## Search for a specified effective electron mass in crystals that contain magnesium

Which of 12 crystals that contain magnesium has an effective electron mass of 0.12 mₑ, within 0.01 mₑ? We answer this by calculating the effective electron mass of one candidate after another with PBE in the unnamed plane-wave code.

The following table lists the band gap of the candidates, taken from earlier calculations.

| candidate | structure | band gap (eV) |
|---|---|---|
| Mg3AlGaO6 | R3m | 2.91 |
| Mg3Zn5Te8 | Cm | 1.38 |
| Mg2SiGeO6 | R3 | 4.42 |
| Mg5TeSe3S | Imm2 | 1.78 |
| Mg4Zn3O7 | R-3m | 1.85 |
| Mg2ZnHgO4 | Amm2 | 0.69 |
| Mg5ZnSe6 | R3 | 2.27 |
| MgCdTe2 | P-4m2 | 1.38 |
| Mg3Zn3TeSe3S2 | P31m | 1.63 |
| MgZn2SeS2 | P3m1 | 1.68 |
| Mg2Al3InO8 | Cm | 2.90 |
| MgAg2SiS4 | Pmn2_1 | 1.58 |

Among crystals that contain magnesium, a larger band gap mostly goes with a larger effective electron mass, according to earlier results. The search uses this trend.

MgZn2SeS2 is calculated first and gives an effective electron mass of 0.17 mₑ. Being above the target, the result calls for a smaller band gap. The next candidate, Mg3Zn5Te8 at 1.38 eV, gives 0.12 mₑ. This crystal is therefore the one sought, found after two runs.